This search concerns GeTe (R3m): which biaxial strain in the (0001) plane brings its maximum zone-centre phonon frequency without LO shift to 123.94 cm⁻¹, within 1.00 cm⁻¹? Each run is a calculation with PBEsol in GPAW. The available settings are limited to -2, -1, 0, +1 and +2 %, and no runs can be made at other values.

Starting at 0 %, the result is 117.42 cm⁻¹.

This is too low. One run does not show which direction to take, so a second run is made at -1 %. It gives 123.31 cm⁻¹. This agrees with the target of 123.94 cm⁻¹ within the tolerance. The search stops.